We search for the biaxial strain in the (10-10) plane that brings the density of Ru7B3 (P6_3mc) to 11.01 g/cm³ ± 0.02 g/cm³. All runs use r2SCAN in VASP 6.6.1. Only the settings -2, -1, 0, +1 and +2 % can be used.

We start at 0 %. The result is 10.80 g/cm³. The value so far is too low. Since stretching a crystal usually lowers its density, the next setting is -2 %. It gives 11.02 g/cm³. This lies within the tolerance. The search stops here, after two runs.